# Searching crystals of three elements for a target minimum direct gap

Using PBEsol+D3(BJ) in GPAW 26.7.0, the minimum direct gap is calculated candidate by candidate until one of the 9 crystals of three elements comes within 0.2 eV of 3.1 eV. Below, each candidate is shown with its mean atomic mass, which is available in advance.

\begin{tabular}{lr}
\hline
candidate & mean atomic mass (u) \\
\hline
ZnGa2S4 (I-4) & 48 \\
KLaS2 (R-3m) & 61 \\
Zn2TeSe (P-4m2) & 84 \\
InAlSb2 (P-4m2) & 96 \\
BaClF (P4/nmm) & 64 \\
GaInP2 (P-4m2) & 62 \\
BaBrF (P4/nmm) & 79 \\
LaAlO3 (cubic perovskite) & 43 \\
ZnHgS2 (P-4m2) & 83 \\
\hline
\end{tabular}

The choice of candidates follows a pattern seen in earlier results for crystals of three elements: a higher mean atomic mass mostly comes with a smaller minimum direct gap.

The first candidate is Zn2TeSe, and its minimum direct gap comes out as 1.0 eV. Too low. The search turns to GaInP2, whose mean atomic mass of 62 u is lower, and finds 1.0 eV. That is too low, so a crystal with a lower mean atomic mass comes next: LaAlO3, with 43 u. It gives 3.5 eV. Drawing a straight line through the last two points, the target lies near a mean atomic mass of 46 u. The closest candidate left is ZnGa2S4, at 48 u, with a result of 2.3 eV. No crystal was found. The search rule, together with the values computed so far, places the wanted mean atomic mass between 43 u and 48 u. None of the candidates not yet computed lies in this window. For reference, the nearest result was that of LaAlO3: 3.5 eV.